Which of the 10 crystals that contain germanium has an elastic constant C12 of 84.00 GPa, within 3.00 GPa? To answer this, candidates were calculated one after another with vdW-DF-cx in SIESTA.

The table below gives the mean nearest-neighbour distance of every candidate as known from previous calculations.

```
candidate     structure  mean nearest-neighbour distance (Å)
GeSn2          fluorite                                3.015
GeSnO2             P4mm                                2.154
GeSn        zinc blende                                2.679
CaMgGe     half-Heusler                                2.927
GeTe                R3m                                2.872
SrMgGe     half-Heusler                                3.036
ZnGeN2              R3m                                1.893
TaGe        zinc blende                                2.509
SiGe        zinc blende                                2.425
Si3Ge             P-4m2                                2.392
```

For crystals that contain germanium, previous calculations indicate that those with a larger mean nearest-neighbour distance mostly have a lower elastic constant C12, and the next candidate was chosen on this basis.

The initial candidate was CaMgGe, whose elastic constant C12 came out at 14.70 GPa. To raise the value, a candidate with a smaller mean nearest-neighbour distance was selected. GeSnO2, with 2.154 Å, gave 94.78 GPa. Fitting a straight line to the last two results suggests a mean nearest-neighbour distance of roughly 2.258 Å. Si3Ge, at 2.392 Å, is the closest of the candidates left and gave 26.86 GPa. The search was therefore concluded without a match. The results, taken together with the guiding rule, place the mean nearest-neighbour distance of the sought crystal between 2.154 Å and 2.392 Å, whereas no remaining candidate lies in that interval. Of the crystals examined, GeSnO2 came nearest, with 94.78 GPa.